The aim is to find the biaxial strain in the (010) plane that brings the strain normal to the plane of TaVO5 (P2_1/m) to 2.20 % within 0.20 %. We calculate this with r2SCAN in VASP. We compute this quantity only at -3, -1.5, +1.5 and +3 %.

Starting at +1.5 %, we obtain a value of -1.10 %. With the current value too low, we turn to -3 %, because a crystal that is stretched in a plane usually gets thinner across it. This run yields 2.30 %. The result meets the tolerance, and no further runs are needed. By interpolation between the runs, the exact target of 2.20 % corresponds to about -2.87 %.